## Finding the biaxial strain in the (001) plane that gives Rb2Pd3Se4 (Fddd) a chosen density

The question is which biaxial strain in the (001) plane brings the density of Rb2Pd3Se4 (Fddd) to 5.611 g/cm³ within 0.008 g/cm³. It is answered by runs with PBEsol in Quantum ESPRESSO. The available settings are limited to -1.5, -0.75, 0, +0.75 and +1.5 %.

The first run, at 0 %, gives 5.652 g/cm³. So far the value is too high. It is known that stretching a crystal usually lowers its density. This points to +1.5 % as the next setting. The result is 5.571 g/cm³.

By a straight line through the last two results, the target lies at about +0.76 %. The nearest setting available is +0.75 %. There the result is 5.613 g/cm³. This matches the target of 5.611 g/cm³ within the tolerance. The search stops here.